I ask at which pressure the volume per atom of ZnSnB4 (Pmmm) reaches 9.53 Å³, within 0.05 Å³, and answer it with PBEsol calculations in VASP. Only the settings 0, 4, 8 and 16 GPa are open to calculation.

I start at 0 GPa and obtain 10.47 Å³. The value so far is too high. Since pressure lowers the volume per atom, I move to 4 GPa, which gives 10.17 Å³.

Drawing a straight line through the two latest results, I expect the target at roughly 12.5 GPa. The nearest setting I can use is 16 GPa. It gives 9.51 Å³. This result lies close enough to 9.53 Å³, and the search ends after three runs.